### Which of the crystals of two elements has the minimum direct gap we want

Here we have 11 crystals of two elements, and we want the one whose minimum direct gap is 1.231 eV, within 0.100 eV. We'll compute minimum direct gap candidate by candidate with AM05 in VASP. For guidance, this is the known mean atomic mass of each candidate:

| candidate | structure | mean atomic mass (u) |
|---|---|---|
| SiGe | Cm | 50.4 |
| Si2Ge | Imm2 | 42.9 |
| SnO2 | Pbcn | 50.2 |
| CaC2 | I4/mmm | 21.4 |
| GeS | R3m | 52.3 |
| CdS | wurtzite | 72.2 |
| InP | wurtzite | 72.9 |
| MgS | wurtzite | 28.2 |
| GeO2 | P6_3/mmc | 34.9 |
| Mg3Sb2 | P-3m1 | 63.3 |
| SiO2 | P6_3/mmc | 20.0 |

Looking at earlier results for crystals of two elements, we see that a higher mean atomic mass usually comes with a smaller minimum direct gap. That tells us where to look.

We begin with SiO2 and get a minimum direct gap of 5.638 eV. The value being too high, the search turns to CdS, which has a higher mean atomic mass (72.2 u). Its calculated value is 1.188 eV. This crystal fits, and the search ends after two runs.